The aim of this search is to find the share of Pb replaced by Sn at which the density of PbO2 (rutile) reaches 7.1 g/cm³, within 0.1 g/cm³. The question is answered with PBEsol calculations in VASP. For this question, the available settings are 0, 25, 75 and 100 %. Runs at any setting in between cannot be made.

The first calculation, at 75 %, gives 7.5 g/cm³. The value lies above the target. Since one run alone does not indicate the direction to take, a second calculation is done at 100 %, which gives 6.8 g/cm³. The search ends without a setting that meets the target of 7.1 g/cm³. It lies between the results of 75 % and 100 %, two neighbouring settings, and neither is close enough. The nearer one is 100 %, which gives 6.8 g/cm³. Joining the two results by a straight line, one would expect to reach the target at about 89 %.